### Finding the biaxial strain in the (110) plane that gives ScNbSi2O8 (I-4m2) a chosen effective electron mass

The aim is to find the biaxial strain in the (110) plane that brings the effective electron mass of ScNbSi2O8 (I-4m2) to 1.644 mₑ, to within 0.030 mₑ. Calculations use PBEsol in Quantum ESPRESSO 7.5. Any run has to use one of -3.6, -2.4, -1.2 and 0 %.

First, at 0 %: 1.872 mₑ. Because the first run already sat at one end of the range and came out too high, the search can only move to one side. With -1.2 %, the result is 1.718 mₑ. That moved toward the target without reaching it. Further on, -2.4 % gives 1.588 mₑ. Among the available settings, none meets 1.644 mₑ within the tolerance. The two neighbours -2.4 % and -1.2 % enclose it, with -2.4 % closest at 1.588 mₑ. Linear interpolation between their results gives about -1.9 %.